**Selecting a crystal from crystals of space group C2/m by its electronic permittivity**

In this section I try to find which of 12 crystals of space group C2/m has an electronic permittivity of 6.828 to within 0.100, calculating the electronic permittivity of one candidate after another with PBEsol in Quantum ESPRESSO.

The table below gives the band gap for each candidate, taken from earlier calculations.

\begin{tabular}{lr}
\hline
candidate & band gap (eV) \\
\hline
Sc2Ti2O7 & 3.7 \\
ZrIn2F6 & 2.7 \\
K3La2YTe6 & 1.4 \\
Be3CdF8 & 5.2 \\
Na3Li3Br2Cl4 & 4.8 \\
Sr2SiCN4 & 1.5 \\
Li5SbO5 & 3.1 \\
LiGaSiO4 & 3.6 \\
Cd2As2O7 & 1.6 \\
Ga2O3 & 2.2 \\
CaC2 & 2.0 \\
K3LaY2Te6 & 1.2 \\
\hline
\end{tabular}

The choice of candidates was guided by earlier results for crystals of space group C2/m, which show that those with a larger band gap mostly have a lower electronic permittivity.

Starting with CaC2, the electronic permittivity comes out as 4.100. This is too low, so the next candidate should have a smaller band gap: K3La2YTe6, with a band gap of 1.4 eV, which gives 6.667. The value is below the target, so the search moves to a candidate with a smaller band gap. This is K3LaY2Te6, whose band gap is 1.2 eV, and it gives 6.815. Since this result lies within the tolerance, this crystal is the one being looked for, and the search was complete after three runs.